## Choosing the biaxial strain in the (100) plane that gives HfSeS (P2/m) a wanted in-plane stress

The question is at which biaxial strain in the (100) plane the in-plane stress of HfSeS (P2/m) reaches −2.4 GPa, within 0.5 GPa. Calculations with LDA in GPAW answer it. Runs can be carried out at -3, -1.5, +1.5 and +3 % and at no other settings.

The first run is at +1.5 %. It gives 2.3 GPa.

At this point the value is too high. The relevant fact is that more stretching needs more tensile stress. This points to −3 % as the next setting. The run gives −4.9 GPa.

A linear estimate from the last two runs puts the target near −1.4 %. The closest setting that can be used is −1.5 %. The run there gives −2.6 GPa.

This is within the tolerance of the target. The search stops here.